For TaNb3C4 (C2/m), we seek the pressure at which the lattice parameter c comes to 5.4967 Å within 0.0020 Å, using PET-MAD-S 1.6 calculations in UPET. Calculations are available only at 0, 1.5, 3 and 4.5 GPa, so the answer must be chosen from these settings.

The search begins at 1.5 GPa with a value of 5.4864 Å. Because pressure usually shortens the lattice parameters, a value that is too low calls for a move to 0 GPa. That setting gives 5.4978 Å. With this result inside the tolerance, the search stops. By interpolation, a value of precisely 5.4967 Å is expected near 0.14 GPa.